The task is to find a crystal with a band gap of 1.0 eV, within 0.1 eV. There are 11 crystals that contain oxygen to choose from. We calculate them one by one with LDA in the unnamed plane-wave code. The atomic positions and cells had been relaxed with PBE before these runs.

We start from the mean atomic mass, which is known for all candidates:

```
candidate  structure  mean atomic mass (u)
CaSnB2O6         R-3                  27.6
BaCaRuO4        I4mm                  48.9
LiNO3           R-3c                  13.8
MgSnB2O6         R-3                  26.1
ZnSnO3           R3c                  46.4
Ti3TaO8         P2/m                  37.7
Mg2ZnHgO4       Amm2                  47.3
Ti3NbO8         P2/m                  30.4
Mg2ZnGeO4       Amm2                  31.3
CoSb2O4     P4_2/mbc                  52.3
AgNO3           R-3c                  34.0
```

For crystals that contain oxygen, earlier results link mean atomic mass and band gap. Where the mean atomic mass is higher, the band gap is mostly smaller. This helps us pick candidates.

First we calculate MgSnB2O6. Its band gap is 3.5 eV.

The result is too high. A crystal with a higher mean atomic mass should help. We choose Mg2ZnHgO4, at 47.3 u, and get 0.6 eV.

Linear estimate puts the mean atomic mass at about 44.4 u, so ZnSnO3 (46.4 u) is next. It gives 1.0 eV.

This is the crystal we want. It took three runs to find it.